This section determines the biaxial strain in the (100) plane at which the density of SrLaGaO4 (I4mm) reaches 6.57 g/cm³, within 0.01 g/cm³, using PBEsol calculations in VASP. Runs can be carried out at -1.5, -1, -0.5 and 0 %, and at no other setting.

The search begins at −0.5 %, where the result is 6.53 g/cm³.

The value obtained so far is too low. Since stretching a crystal usually lowers its density, the next run uses −1 %, which gives 6.57 g/cm³. This satisfies the tolerance, which concludes the search.